### The thickness of a hydrogen-capped film with (111) faces at which Sn (diamond) reaches a target electron affinity

We want to find the thickness of a hydrogen-capped film with (111) faces at which the electron affinity of Sn (diamond) reaches 4.188 eV, within 0.010 eV. We answer this with calculations using PBE in PySCF 2.15.1. Before these calculations, the structures had been relaxed with a different method, PBEsol. The runs are limited to 3.8, 7.5, 11.3 and 15.1 Å.

The first run is at 15.1 Å. It gives 4.219 eV.

The search started at one end of the range, and the result was too high. That leaves only the settings on one side. I chose 11.3 Å for the next run. The result was 4.189 eV. That is close enough to the target of 4.188 eV. The search stops here.